Tuning of TaWS4 (P-6m2) toward a target mean nearest-neighbour distance by means of the biaxial strain in the (0001) plane

The aim is to identify the biaxial strain in the (0001) plane for which the mean nearest-neighbour distance of TaWS4 (P-6m2) equals 2.4388 Å to within 0.0007 Å. This is addressed by calculations with VASP 6.6.1 at the PBE+D3(BJ) level. The set of settings for which runs are possible is limited to -1, -0.5, 0, +0.5 and +1 %.

At 0 %, a value of 2.4358 Å is obtained. It is known that stretching a crystal usually moves its atoms apart. With the value so far too low, +0.5 % was therefore calculated next, giving 2.4391 Å. The target value, 2.4388 Å, is thus reached within the tolerance, and the search was stopped.